For TiO2 (P6_3/mmc), we look for the share of Ti replaced by Sn at which the mean nearest-neighbour distance equals 1.917 Å within 0.005 Å. Each run uses PBEsol in VASP 6.6.1. We can run the calculation only at 0, 25, 50, 75 and 100 %.

The search opens with a run at 0 %. It yields 1.806 Å. The search begins at one end of the available settings. The result lies below the target, which points the search inward. The run with 50 % follows and gives 1.819 Å. We continue in the same direction, since the last step does not go far enough, and run at 100 %. This gives 1.915 Å. Here the result reaches the target of 1.917 Å within the tolerance, and the search ends.